Sifting through crystals that contain indium for a given band gap

Among 11 crystals that contain indium, the aim is one with a band gap of 1.5 eV, give or take 0.1 eV. The band gap is calculated with r2SCAN in VASP for one candidate after another. The structures themselves come from an earlier relaxation with PBEsol.

For every candidate, the mean atomic mass is known in advance, as follows.

```
candidate,mean atomic mass (u)
YScIn2N4 (P4/mmm),52.44
Ga2In2SbP3 (Cmm2),72.97
TbZn2In (Heusler),101.13
GaInAsP (Pmm2),72.61
Na5InSe2S2 (P2_1),45.18
NaInS2 (R-3m),50.48
YIn2Cu3O6 (C2/m),50.43
Al2GaIn3As3P3 (Cm),65.49
V2In3As3 (R32),83.89
In2BiSb (R3m),140.09
Hf3InN4 (Pm-3m),88.29
```

A useful pattern holds for crystals that contain indium in earlier results: a higher mean atomic mass mostly comes with a smaller band gap.

1. Starting with In2BiSb, the calculation gives 0.0 eV.
2. Since the value is below the target, Hf3InN4 follows, its mean atomic mass of 88.29 u being lower. It returns 0.0 eV.
3. Below the target, then. Next in line is YIn2Cu3O6, chosen for its lower mean atomic mass of 50.43 u, and it gives 1.4 eV.

This crystal fits, and the search ends here.